The question here is simple: which pressure gives Sc2AlInN4 (Imma) a band gap of 0.605 eV, to within 0.006 eV? We answer it step by step with PBE calculations in FLEUR. Before these calculations, the crystal structures were relaxed with a different method, PBEsol. You cannot pick any setting you like, though. A run can be carried out at 0, 3, 6 and 9 GPa only.

At 0 GPa, the first run comes out at 0.713 eV. Our first run sat at one end of the range of settings, and the value it gave was too high. The only way forward is towards the other end, so we try 3 GPa next and obtain 0.675 eV. Fitting a straight line to the last two runs puts the target at about 8.5 GPa. Running at the nearest available setting, 9 GPa, we obtain 0.601 eV. That is close enough. The answer is 9 GPa, giving 0.601 eV, found in three runs.

Here, in order, is the full list of runs that we have just worked through.

```
pressure (GPa)  band gap (eV)
0                       0.713
3                       0.675
9                       0.601
```